At which pressure does the maximum zone-centre phonon frequency without LO shift of In2SbAs (P-4m2) reach 214.1 cm⁻¹, within 1.0 cm⁻¹? Calculations with PBE in VASP answer this. Runs can only be done at 0, 1.5, 3 and 4.5 GPa. Nothing in between is available.

The first run, at 0 GPa, gives 186.2 cm⁻¹. Run 1 was at an end of the available range. The value was too low. The search continues on the one remaining side. Setting 3 GPa gives 205.4 cm⁻¹.

From a linear estimate through the last two points, the target lies near 4.4 GPa. The closest available setting, 4.5 GPa, yields 213.9 cm⁻¹. The target of 214.1 cm⁻¹ is met within the tolerance, and the search finishes after three runs.

All runs from this section appear below in the order of calculation.

```
pressure (GPa)  max. phonon at Γ, no LO shift (cm⁻¹)
0                                              186.2
3                                              205.4
4.5                                            213.9
```